At what pressure does the volume per atom of AgRu (Cmmm) come to 14.61 Å³, within 0.04 Å³? Calculations with PBEsol in VASP answer this. The available settings are limited to 0, 3, 6 and 9 GPa.

We start at 0 GPa and get 15.11 Å³.

Our current value is too high, and pressure lowers the volume per atom. The search therefore moves to 3 GPa, which gives 14.89 Å³.

Drawing a straight line through the last two results, we expect the target near 6.8 GPa. We take the closest available setting, 6 GPa, and get 14.68 Å³.

Still short of the target, though closer. Going further, to 9 GPa, we obtain 14.49 Å³.

The search ends without a match. The target of 14.61 Å³ falls between the results of the neighbouring settings 6 GPa and 9 GPa, yet both miss it by more than the tolerance. Of the two, 6 GPa comes closest with 14.68 Å³. Drawing a straight line between them puts the target at about 7.1 GPa.